This section describes a search among 13 carbon vacancies for a defect formation energy of 2.4 eV, with a tolerance of 0.1 eV. Calculations are performed with PBEsol in Quantum ESPRESSO, one candidate at a time. Below, each candidate is listed with its maximum shift of a host atom from earlier calculations.

```
candidate  crystal structure                                               defect  max. shift of a host atom (Å)
TiC                 P6_3/mmc                          C vacancy, cell of 31 atoms                          0.086
ZrTa3C4                Pm-3m  C vacancy (next to 4 Ta and 2 Zr), cell of 31 atoms                          0.130
La3InC                 Pm-3m                          C vacancy, cell of 39 atoms                          0.119
ZrSiC2                  P3m1            C vacancy (site 6 of 8), cell of 47 atoms                          0.216
Hf2Ta3C5                C2/m  C vacancy (next to 3 Hf and 3 Ta), cell of 29 atoms                          0.101
Ti2C                   Fd-3m                          C vacancy, cell of 23 atoms                          0.046
Zr2Hf2C3                 R3m            C vacancy (site 3 of 3), cell of 27 atoms                          0.107
TiTaC2                  R-3m           C vacancy (next to 6 Ta), cell of 31 atoms                          0.049
ScNbInC                P-6m2                          C vacancy, cell of 31 atoms                          0.063
Zr2RuC              P6_3/mmc                          C vacancy, cell of 31 atoms                          0.069
Ti2CN                   R-3m                          C vacancy, cell of 27 atoms                          0.108
TiTaNbC3                Imm2            C vacancy (site 2 of 3), cell of 29 atoms                          0.100
Zr2SeC                  R-3m                          C vacancy, cell of 27 atoms                          0.061
```

In earlier results for carbon vacancies, the defect formation energy is mostly lower when the maximum shift of a host atom is larger. The selection of candidates is based on this. The calculation of the C vacancy in ZrTa3C4 is carried out first and gives 0.6 eV. A smaller maximum shift of a host atom is sought in the next candidate because the last result lies below the target. This leads to the C vacancy in TiTaC2, with 0.049 Å, which gives 0.6 eV. The last result falls short of the target. A candidate with a smaller maximum shift of a host atom is therefore calculated: the C vacancy in Ti2C (0.046 Å), which yields 3.1 eV. The search was concluded without a match after three runs. Based on the results obtained and the rule used to guide the search, the sought crystal is expected to have a maximum shift of a host atom between 0.046 Å and 0.049 Å, but none of the untried candidates falls within this range. The closest result was obtained for the C vacancy in Ti2C, with 3.1 eV.